Finding the biaxial strain in the (0001) plane that gives ZnCoO2 (P3m1) a chosen density

The task is to find the biaxial strain in the (0001) plane at which the density of ZnCoO2 (P3m1) reaches 5.21 g/cm³, within 0.01 g/cm³. We answer this with PET-OMat-S calculations in UPET 0.3.1. The available settings are -0.75, 0, +0.75 and +1.5 %. Calculations at any other setting cannot be requested.

A first run at −0.75 % yields 5.29 g/cm³. So far the result is too high, and stretching a crystal usually lowers its density. The search therefore moves to +0.75 %, on the side that corrects this, and obtains 5.21 g/cm³. That is close enough to 5.21 g/cm³ to fall within the tolerance, and the search stops after two runs.